We have 12 crystals of space group C2/m. We want one whose formation energy is -1.7943 eV/atom, give or take 0.0800 eV/atom. The formation energy comes from PBE calculations in VASP 6.6.1, one crystal after another.

Earlier calculations give the mean nearest-neighbour distance of each candidate:

| candidate | mean nearest-neighbour distance (Å) |
|---|---|
| ZnSiO3 | 1.78 |
| Rb2LaLuS4 | 2.91 |
| Ni2PbAs2H2O10 | 1.62 |
| TaMoN2 | 2.19 |
| Al8PtRh2Ru | 2.54 |
| Ni2Rh3 | 2.59 |
| Na2CoSiO4 | 1.99 |
| Ge3Sn | 2.54 |
| Co3Bi2P2 | 2.33 |
| Au3PdSn2 | 2.77 |
| Mg4ZrSiO8 | 1.92 |
| Mg3Zn2Be3S8 | 2.27 |

In crystals of space group C2/m, mean nearest-neighbour distance and formation energy mostly rise together: a larger mean nearest-neighbour distance goes with a higher formation energy. Earlier results show this, and we use it here.

We calculate Ge3Sn first. It gives 0.0358 eV/atom. This is too high. So the next crystal should have a smaller mean nearest-neighbour distance. We take ZnSiO3, with mean nearest-neighbour distance 1.78 Å. It gives -2.0550 eV/atom. From a straight line through the two most recent points, a mean nearest-neighbour distance of about 1.87 Å is expected to meet the target. Among those left, Mg4ZrSiO8 (1.92 Å) is nearest, and its result is -2.7946 eV/atom. The result for Mg4ZrSiO8 moved away from the target. This goes against the rule of thumb. So mean nearest-neighbour distance is not all that counts. The search goes on. Since the result is too low, we choose a crystal with a larger mean nearest-neighbour distance. This is Co3Bi2P2, at 2.33 Å. Its result is -0.0632 eV/atom. A straight line through the last two results reaches the target at a mean nearest-neighbour distance near 2.07 Å. The closest candidate still left is Na2CoSiO4 (1.99 Å), which gives -1.7629 eV/atom. This crystal meets the target of -1.7943 eV/atom. The search ends after five runs.